## Finding the biaxial strain in the (11-20) plane that gives MgAl2C2 (P-3m1) a chosen mean nearest-neighbour distance

We want to know at which biaxial strain in the (11-20) plane the mean nearest-neighbour distance of MgAl2C2 (P-3m1) reaches 2.089 Å, within 0.002 Å. We answer this with PBEsol calculations in Quantum ESPRESSO 7.5. Runs are available at -2.4, -1.6, -0.8 and 0 % and at no other settings.

The first run, at 0 %, gives 2.101 Å. The value obtained so far is too high. Since stretching a crystal usually moves its atoms apart, the next run uses -1.6 %, which gives 2.078 Å. Fitting a straight line through the last two runs, we expect the target near -0.83 %. The closest setting available is -0.8 %, and there the result is 2.090 Å. That is within the tolerance, and the search stops here, after three runs in total.